I sought, among 9 crystals that contain silver, a crystal with a maximum zone-centre phonon frequency without LO shift of 152.11 cm⁻¹ within 10.00 cm⁻¹. The maximum zone-centre phonon frequency without LO shift was computed with MACE-MPA-0 in MACE, one candidate at a time.

For each candidate I already have the volume per atom from previous calculations, which the following table lists.

| candidate | structure | volume per atom (Å³) |
|---|---|---|
| InAgO | P4/mmm | 17.3 |
| AgAuPb2 | Heusler | 24.6 |
| Cu2Ag3AuSn2 | R3m | 17.9 |
| LiAgGeO3 | Pmm2 | 13.8 |
| Ag2Hg | P6/mmm | 19.6 |
| Al9CuAgIr | P4mm | 15.2 |
| Li3Ag3AsN | P3m1 | 15.5 |
| Cu3Ag3Sn2 | Pmm2 | 17.1 |
| CoAgO2 | P6_3mc | 11.0 |

In earlier results for crystals that contain silver, the volume per atom and the maximum zone-centre phonon frequency without LO shift have mostly moved in opposite directions, a larger volume per atom going with a lower maximum zone-centre phonon frequency without LO shift. I follow this trend in picking the next candidate.

The first candidate is InAgO, with a maximum zone-centre phonon frequency without LO shift of 247.62 cm⁻¹.

Too high. The next choice is therefore Ag2Hg, with a larger volume per atom of 19.6 Å³. Its result is 133.00 cm⁻¹.

A straight line through the last two results puts the target at a volume per atom of about 19.2 Å³. Of the remaining candidates, Cu2Ag3AuSn2 comes nearest, at 17.9 Å³, and it gives 145.84 cm⁻¹.

This crystal is the one sought, and three runs were enough to find it.